Target: a volume per atom of 13.2 Å³ for ScSe (rock salt), with a tolerance of 0.4 Å³. We vary the share of Se replaced by N and calculate each case with PBEsol in VASP 6.6.1. Only 0, 25, 50, 75 and 100 % are possible settings for a run here.

At 100 % the result is 11.2 Å³. The first run used a setting at the end of the range. Its result was too low. Only settings on one side remain. The next run uses 75 %. It gives 13.4 Å³. The result matches 13.2 Å³ within the tolerance, which ends the search after two runs. If we interpolate, the exact value 13.2 Å³ falls at roughly 77.3 %.